**Finding the pressure at which Ge8Se5S3 (C2/m) reaches a target lattice parameter b**

To find the pressure that brings the lattice parameter b of Ge8Se5S3 (C2/m) to 7.7372 Å (tolerance 0.0030 Å), we ran a series of PBEsol calculations in VASP. Only the settings 0, 0.5, 1 and 1.5 GPa are accessible in the present set of runs.

Our initial setting of 0 GPa gives 7.7546 Å. At this stage the result was too high. It is known that pressure usually shortens the lattice parameters, so 1 GPa was chosen next, giving 7.7190 Å. The linear estimate from the last two runs is about 0.49 GPa. Choosing the nearest setting, 0.5 GPa, gives 7.7373 Å. Since this result is within the tolerance, no further runs were needed. In total, the search took three runs.